Which biaxial strain in the (001) plane brings the mean nearest-neighbour distance of TaNb3As2P2 (Cm) to 2.5541 Å, within 0.0009 Å? Calculations with MACE-MPA-0, done in MACE 0.3.16, settle this. Runs are possible only at -1, -0.5, 0, +0.5 and +1 %.

The search starts at +1 %. The result is 2.5560 Å. The value so far is too high. Since stretching a crystal usually moves its atoms apart, the next setting is +0.5 %. It gives 2.5515 Å. Between +0.5 % and +1 % there is no further setting. The target 2.5541 Å lies between their results. Neither is within the tolerance. We report +1 % as the closest, with 2.5560 Å. A straight line through the two results gives about +0.79 %.